## Selection of crystals that contain hafnium by mean nearest-neighbour distance

Calculations with PET-OMat-S in UPET are used to search 11 crystals that contain hafnium for a mean nearest-neighbour distance of 2.171 Å, within 0.030 Å. One candidate is calculated at a time. The mean atomic masses of the candidates are known beforehand and are tabulated below.

| candidate | structure | mean atomic mass (u) |
|---|---|---|
| HfTi2GeO8 | P422 | 39.57 |
| Hf2Ti3C2N3 | I4/mmm | 56.66 |
| HfNi2 | I4/mmm | 98.63 |
| CaHfAu10 | P6/mmm | 182.36 |
| Zr2HfTaSi4 | Pmm2 | 81.78 |
| Zr2HfSn3N8 | C2/m | 59.22 |
| HfNb4N5 | C2/m | 62.01 |
| Hf4ZnAu | C2/m | 162.72 |
| HfMoN | Pm | 96.15 |
| HfSiGe2 | P-4m2 | 87.96 |
| HfTaCN | R3m | 96.36 |

Within crystals that contain hafnium, earlier results show a larger mean nearest-neighbour distance for most of those with a higher mean atomic mass. This serves as a guide in choosing among the candidates.

The initial candidate is Hf2Ti3C2N3, which gives 2.127 Å. With the result too low, a candidate with a higher mean atomic mass is selected, namely Zr2HfSn3N8 at 59.22 u. It yields 2.139 Å. Since the result falls short of the target, the next candidate should have a higher mean atomic mass. This is HfNb4N5 (62.01 u), which gives 2.191 Å. This crystal matches the target of 2.171 Å within the tolerance. The search ends after three runs.